To find the biaxial strain in the (0001) plane at which MnSnO3 (R-3) has an in-plane stress of 4.746 GPa (within 0.900 GPa), I ran MACE-MPA-0 calculations in MACE. We can run the calculations at -3, -1.5, +1.5 and +3 % and at no other setting.

The first run is at -1.5 % and gives -4.714 GPa.

So far the value is too low. The next setting follows from the fact that more stretching needs more tensile stress, which points to +1.5 %. Its result is 4.595 GPa. With this result inside the tolerance, the search is complete after two runs.